This entry records the search for the biaxial strain in the (0001) plane at which the mean nearest-neighbour distance of BP (wurtzite) reaches 1.9613 Å, within 0.0020 Å. Each run is an SCAN calculation performed in VASP 6.6.1. Calculations are available only at the following settings: -1, -0.5, 0, +0.5 and +1 %.

A first calculation at 0 % returns 1.9534 Å. So far the result is too low. It is known that stretching a crystal usually moves its atoms apart. The search therefore moves to +1 %, which yields 1.9693 Å. A straight line through the last two runs reaches the target at about +0.50 %. The nearest available setting is +0.5 %, which gives 1.9613 Å. This is close enough to the target of 1.9613 Å to satisfy the tolerance. The search therefore ends, having required three runs.